At which strain along [001] under uniaxial stress does the mean nearest-neighbour distance of W7Mo (P-4m2) come to 2.6160 Å, to within 0.0010 Å? We answer this question with EAM calculations in LAMMPS 22 Jul 2025. The admissible settings for a run are -1.6, -0.8, 0, +0.8 and +1.6 %. No other values can be treated.

We begin at 0 %, which yields 2.6222 Å. As the value found so far is too high and stretching a crystal usually moves its atoms apart, the search continues with -0.8 %. The result at this setting is 2.6154 Å. This lies within the tolerance of the target, and the search ends here after two runs. If the value is taken to vary linearly between the runs, the target of 2.6160 Å itself corresponds to about -0.729 %.